## Finding the share of Nb replaced by V at which TaNb5N6 (P-62m) reaches a target density of states near the Fermi level

The question is at which share of Nb replaced by V the density of states near the Fermi level of TaNb5N6 (P-62m) reaches 0.20 states/eV per atom, within 0.01 states/eV per atom. This can be answered with calculations using r2SCAN in GPAW 26.7.0. Only the following settings can be run: 0, 20, 60, 80 and 100 %.

At 100 % the result is 0.30 states/eV per atom.

At an end of the range, the first value was too high. There is nothing further out to try, so the search steps inward to 60 %, where the value is 0.25 states/eV per atom.

A straight line through the last two runs reaches the target at about 20 %. The nearest available setting is 20 %, which gives 0.20 states/eV per atom.

This result is close enough to 0.20 states/eV per atom, and the search ends after three runs.

Here are all the runs described above, in the order they were made:

```json
[
  {"share replaced (%)": 100, "DOS within 0.4 eV of the Fermi level (states/eV per atom)": 0.30},
  {"share replaced (%)": 60, "DOS within 0.4 eV of the Fermi level (states/eV per atom)": 0.25},
  {"share replaced (%)": 20, "DOS within 0.4 eV of the Fermi level (states/eV per atom)": 0.20}
]
```